Choice of uniaxial strain along z for a target shortest interatomic distance in Mg2Sn (Fm-3m)

Problem: at which uniaxial strain along z does the shortest interatomic distance of Mg2Sn (Fm-3m) reach 2.951 Å, within 0.002 Å? Calculations with PBEsol in the unnamed code answer this. Runs can be carried out at -3, -2.5, -2, -1.5, -1, -0.5, 0, +0.5, +1, +1.5, +2, +2.5 and +3 % and at no other setting.

At −2 %, the first run yields 2.902 Å. The value so far is too low. Since stretching a crystal usually moves its atoms apart, the next run uses −0.5 %. It gives 2.917 Å. The linear estimate from the last two runs is about +2.90 %. The next run is at the nearest setting, +3 %, and gives 2.951 Å. The tolerance is met, so no further run is needed.